### Finding the thickness of a film with (10-10) faces that gives MnNiTe2 (P-3m1) a chosen work function

This page records a search for the thickness of a film with (10-10) faces at which the work function of MnNiTe2 (P-3m1) comes to 4.688 eV, with a tolerance of 0.007 eV. All runs use PBE in VASP. Any answer must be taken from the settings that can actually be run, which are 3.5, 7, 10.5 and 14.1 Å.

We start at 3.5 Å, which gives 4.574 eV. The first setting tried sits at the edge of the range, and the result was too low. Only settings on one side are left to try. 10.5 Å comes next and yields 4.691 eV. The result lies within the tolerance, which ends the search after two runs.